Task: find which of 13 crystals that contain carbon had an elastic constant C12 of 155 GPa, within 4 GPa. The elastic constant C12 was calculated with PET-OMat-S in UPET, one candidate at a time.

Earlier calculations had given the formation energy for every candidate. These values are listed below.

```json
[
  {"candidate": "Mn6GeSnC2 (P4/mmm)", "formation energy (eV/atom)": -0.106},
  {"candidate": "VInC2 (R3m)", "formation energy (eV/atom)": 0.646},
  {"candidate": "Nb4CN2 (I-4m2)", "formation energy (eV/atom)": -0.819},
  {"candidate": "ZrVC2 (P4/mmm)", "formation energy (eV/atom)": -0.500},
  {"candidate": "VSiSnC (P3m1)", "formation energy (eV/atom)": 0.747},
  {"candidate": "HfSi3Ge2C2 (P3m1)", "formation energy (eV/atom)": 0.156},
  {"candidate": "Ti2Mo2CN3 (P3m1)", "formation energy (eV/atom)": -0.795},
  {"candidate": "Si2Ge5C3 (R3m)", "formation energy (eV/atom)": 0.469},
  {"candidate": "In2CS (P3m1)", "formation energy (eV/atom)": 0.251},
  {"candidate": "Ti6VC2N5 (R3m)", "formation energy (eV/atom)": -1.425},
  {"candidate": "ZrVWC2 (R3m)", "formation energy (eV/atom)": -0.410},
  {"candidate": "Ti4V2CN (P-3m1)", "formation energy (eV/atom)": -0.593},
  {"candidate": "Ti4AlInC2 (P-6m2)", "formation energy (eV/atom)": -0.717}
]
```

The next candidate was chosen using earlier results for crystals that contain carbon, in which a higher formation energy mostly came with a lower elastic constant C12.

A first calculation on In2CS gave an elastic constant C12 of 46 GPa.

The last result was below the target. Next was Ti6VC2N5, chosen for its lower formation energy of −1.425 eV/atom, and it gave 154 GPa.

Its result lay within the tolerance, so this was the crystal looked for. The search ended after two runs.